# Locating a target density of states near the Fermi level within crystals that contain titanium

The search concerns which of 13 crystals that contain titanium has a density of states near the Fermi level of 0.996 states/eV per atom to within 0.030 states/eV per atom. Candidates are evaluated one by one using PBEsol in GPAW. Known values of the mean atomic mass are given for all candidates in the following table.

```
candidate,structure,mean atomic mass (u)
LiTiAg2,Heusler,67.64
ZrTiC,R3m,50.37
HfTi2NbSi4,Pmmm,59.93
ZrTi2Si2Ge,Cmmm,52.63
TiTaSi2,R-3m,71.25
TiTaC2,R-3m,63.21
HfTi2IrSi4,Pm,72.35
Ti2TaCu3,P3m1,77.89
Ti5Cu3,P4/mmm,53.75
Ti2CS,P6_3/mmc,34.95
TiW,Cmmm,115.85
TiNbMoSi6,P2,45.03
HfTiSi4,Amm2,56.45
```

The choice of candidates is guided by earlier results for crystals that contain titanium, in which those with a higher mean atomic mass mostly show a higher density of states near the Fermi level.

The first candidate, Ti5Cu3, yields a density of states near the Fermi level of 0.804 states/eV per atom.

A higher mean atomic mass is sought next because the value is too low, and TiTaC2, with a mean atomic mass of 63.21 u, gives 0.295 states/eV per atom.

Against the rule of thumb, TiTaC2 gives a value further from the target. The mean atomic mass is therefore not the only relevant factor, and further candidates are examined. As the result is too low, TiW is calculated next, its mean atomic mass of 115.85 u being higher. It yields 1.347 states/eV per atom.

The value exceeds the target, so a candidate with a lower mean atomic mass is chosen. For Ti2TaCu3 (77.89 u), 1.070 states/eV per atom is obtained.

A straight line through the last two results places the target at a mean atomic mass of about 67.75 u. Of the remaining candidates, LiTiAg2 (67.64 u) lies closest and gives 0.982 states/eV per atom.

This crystal is therefore the one sought, and the search was ended after five runs.